The target is a maximum zone-centre phonon frequency without LO shift of 825.8 cm⁻¹, within 30.0 cm⁻¹. There are 13 crystals of space group P4/mmm to choose from. Each is calculated in turn with MACE-MPA-0 in MACE.

We start from known values of the mean nearest-neighbour distance. Earlier calculations give them for all candidates, as listed below.

| candidate | mean nearest-neighbour distance (Å) |
|---|---|
| Ba2SrHf3O9 | 2.256 |
| MgZr2PbO6 | 2.236 |
| K2TaVO6 | 2.106 |
| Ag6IClO2 | 2.456 |
| TiCrC2 | 2.083 |
| NbAu | 2.838 |
| NiRu | 2.601 |
| CrMoC2 | 2.111 |
| Ba2VSbO6 | 2.187 |
| CrRe2O9 | 1.864 |
| MnNi9Pt2 | 2.546 |
| CaCd2PbO4 | 2.316 |
| Gd2ScAlO6 | 2.056 |

For crystals of space group P4/mmm, earlier results link the mean nearest-neighbour distance and the maximum zone-centre phonon frequency without LO shift. A larger mean nearest-neighbour distance mostly means a lower maximum zone-centre phonon frequency without LO shift. The choice of candidates follows this rule.

K2TaVO6 is the first candidate. It gives 752.8 cm⁻¹. This is too low, so the next candidate has a smaller mean nearest-neighbour distance: Gd2ScAlO6, with 2.056 Å. It gives 786.8 cm⁻¹. The result is below the target. The next choice is CrRe2O9, with a smaller mean nearest-neighbour distance of 1.864 Å. It gives 846.1 cm⁻¹. The result is close enough to the target of 825.8 cm⁻¹. This crystal is the answer, found after three runs.